# Be2PtRu (P4/mmm): pressure required for a target change in volume per atom

For Be2PtRu (P4/mmm), the aim is a change in volume per atom of −1.2 %, within 0.1 %, by adjusting the pressure. Each run is calculated with PBE in SIESTA. Calculations are available only at 2, 4, 6 and 8 GPa.

Starting at 6 GPa, the result is −1.0 %. The value exceeds the target, and the way to go is not yet known. A run at 4 GPa gives −0.7 %. A linear estimate from the last two runs puts the target near 7.3 GPa. The closest setting available is 8 GPa, which gives −1.3 %. This falls within the tolerance, which concludes the search.